Finding the share of Ti replaced by Hf that gives Y4Ti3SnO14 (R-3m) a chosen formation energy

Our question is at what share of Ti replaced by Hf the formation energy of Y4Ti3SnO14 (R-3m) reaches -3.2345 eV/atom, allowing a tolerance of 0.0080 eV/atom. To answer it, we run calculations with TPSS in VASP. Only 0, 33.3, 66.7 and 100 % are available as settings for the runs, and any answer must be chosen from among them.

To get started, we calculate at 66.7 % and obtain -3.3380 eV/atom.

So far the result is too low. With only one point we do not know which way the setting should move, so a second run at 0 % follows, giving -3.2291 eV/atom.

This is close enough to -3.2345 eV/atom to count as a match, so no further runs are needed. In total we made two runs.